The task is to find, among 13 films that contain iron, a crystal with a net spin moment per atom of 1.247 μB to within 0.070 μB. Each candidate is calculated in turn with LDA in Quantum ESPRESSO. The candidates and their densities of states near the Fermi level, known from earlier calculations, are listed below.

```json
[
  {"candidate": "Fe3CoNiPd(010)", "crystal structure": "Amm2", "film": "7.1 Å", "DOS within 0.2 eV of the Fermi level (states/eV per atom)": 1.076},
  {"candidate": "Fe2Ni(10-10)", "crystal structure": "–", "film": "10 Å, Fe at the surface", "DOS within 0.2 eV of the Fermi level (states/eV per atom)": 1.239},
  {"candidate": "Fe4Ni3Ru2(10-10)", "crystal structure": "–", "film": "10 Å, Ru at the surface", "DOS within 0.2 eV of the Fermi level (states/eV per atom)": 1.575},
  {"candidate": "Fe2CoNiB2(110)", "crystal structure": "Fmm2", "film": "5.3 Å", "DOS within 0.2 eV of the Fermi level (states/eV per atom)": 0.860},
  {"candidate": "MnFe2Ni(110)", "crystal structure": "P4/mmm", "film": "3.4 Å", "DOS within 0.2 eV of the Fermi level (states/eV per atom)": 1.595},
  {"candidate": "Al2Fe4Ni3(10-10)", "crystal structure": "–", "film": "10 Å, Al at the surface", "DOS within 0.2 eV of the Fermi level (states/eV per atom)": 1.045},
  {"candidate": "LiFeS2(10-10)", "crystal structure": "P-3m1", "film": "11.6 Å", "DOS within 0.2 eV of the Fermi level (states/eV per atom)": 0.513},
  {"candidate": "Fe2Au3(111)", "crystal structure": "–", "film": "12 Å, Fe at the surface", "DOS within 0.2 eV of the Fermi level (states/eV per atom)": 1.084},
  {"candidate": "Cr3Fe2(100)", "crystal structure": "C2/m", "film": "5.7 Å", "DOS within 0.2 eV of the Fermi level (states/eV per atom)": 1.379},
  {"candidate": "FeNiB2(010)", "crystal structure": "Amm2", "film": "7.0 Å", "DOS within 0.2 eV of the Fermi level (states/eV per atom)": 0.641},
  {"candidate": "MnFe2Si(110)", "crystal structure": "Heusler", "film": "5.8 Å", "DOS within 0.2 eV of the Fermi level (states/eV per atom)": 1.147},
  {"candidate": "VAlFeCo(110)", "crystal structure": "F-43m", "film": "4.0 Å", "DOS within 0.2 eV of the Fermi level (states/eV per atom)": 0.906},
  {"candidate": "FeNi3(111)", "crystal structure": "Cu3Au type", "film": "8.0 Å", "DOS within 0.2 eV of the Fermi level (states/eV per atom)": 0.835}
]
```

The choice of candidates was guided by earlier results for films that contain iron, in which a higher density of states near the Fermi level mostly came with a larger net spin moment per atom. The first calculation, for Fe2CoNiB2(110), yields 0.844 μB. To raise the result, we choose a crystal with a higher density of states near the Fermi level, Al2Fe4Ni3(10-10) at 1.045 states/eV per atom, which gives 1.063 μB. From the last two results, a linear estimate suggests a density of states near the Fermi level of about 1.200 states/eV per atom. Among the remaining crystals, Fe2Ni(10-10) (1.239 states/eV per atom) lies nearest and gives 1.846 μB. Following a linear estimate of about 1.091 states/eV per atom for the density of states near the Fermi level, we choose Fe2Au3(111), the closest remaining candidate at 1.084 states/eV per atom, and obtain 1.229 μB. The search thus ends with this crystal as the one that was sought.